Which of 10 films that contain sulfur has an ionisation energy of 6.23 eV, within 0.06 eV? The ionisation energy is calculated with r2SCAN+D4 in the unnamed plane-wave code, one candidate at a time.

Each candidate's band gap, known from earlier calculations, is shown in the table.

| candidate | crystal structure | film | band gap (eV) |
|---|---|---|---|
| MgCdS2(11-20) | P3m1 | 4.0 Å | 3.4 |
| Ag2S3(100) | Fdd2 | 12.0 Å | 1.2 |
| InAg2BS4(100) | I-4 | 11.1 Å | 1.5 |
| AgGaS2(110) | I-42d | 10.2 Å | 2.1 |
| Zn2Cd2SeS3(11-20) | R3m | 6.0 Å | 2.3 |
| MgCdHg3S5(100) | Imm2 | 8.3 Å | 1.4 |
| CdS(10-10) | wurtzite | 14.3 Å | 1.8 |
| In2S3(10-10) | R-3c | 5.7 Å | 2.3 |
| Cd2SeS(110) | I-42d | 8.4 Å | 1.9 |
| Ga4CdBi4S(010) | R3m | 8.9 Å | 0.7 |

Earlier results for films that contain sulfur show that those with a larger band gap mostly have a higher ionisation energy. This guides the choice.

For MgCdHg3S5(100), the first candidate, the ionisation energy is 5.99 eV. That is too low, so a crystal with a larger band gap is next: CdS(10-10), whose band gap is 1.8 eV. It gives 6.19 eV. This is the crystal that was looked for. It meets 6.23 eV, and the search needed two runs.